# Searching among crystals of space group P4/mmm for a given transverse speed of sound

Using PET-MAD-S 1.6 in UPET, we calculate the transverse speed of sound of 12 crystals of space group P4/mmm one at a time until one reaches 3.947 km/s, within 0.090 km/s.

For reference, the table lists the mean nearest-neighbour distance of each candidate, taken from earlier calculations.

```
candidate,mean nearest-neighbour distance (Å)
ScH2F,1.964
LaSc2S4Br,2.590
Cs2IBr,3.838
CdSnTeS,2.884
ZnSnTe2,3.030
MgAl,2.963
YAlIn2,3.153
Cs2GeSnBr6,3.032
TiMo3,2.727
AgPt,2.812
NbPtRu2,2.749
HfTa3C4,2.233
```

Earlier results for crystals of space group P4/mmm show that those with a larger mean nearest-neighbour distance mostly have a lower transverse speed of sound, and we use this to guide the choice of the next candidate.

For the first candidate, Cs2GeSnBr6, the calculation gives 1.649 km/s. The result is too low, so we pick ScH2F, which has a smaller mean nearest-neighbour distance of 1.964 Å. Its calculation gives 3.899 km/s. That is the answer: ScH2F, with a value of 3.899 km/s, meets the target of 3.947 km/s, found after two runs.